The aim here is a lattice parameter a of 3.8554 Å for LiF (rock salt), to within 0.0100 Å, by adjusting the pressure. Each trial is a calculation with LDA in SIESTA. It helps to keep in mind that the calculations cover just 0, 5, 10 and 20 GPa, and nothing beyond these settings.

We begin at 0 GPa, which gives 3.9255 Å. The value so far is too high. Since pressure usually shortens the lattice parameters, the next setting to try is 10 GPa, on the side this points to. It gives 3.8029 Å. A straight line through the last two runs reaches the target at about 5.7 GPa. The nearest available setting is 5 GPa, which gives 3.8568 Å. This result is within the tolerance, which brings the search to an end.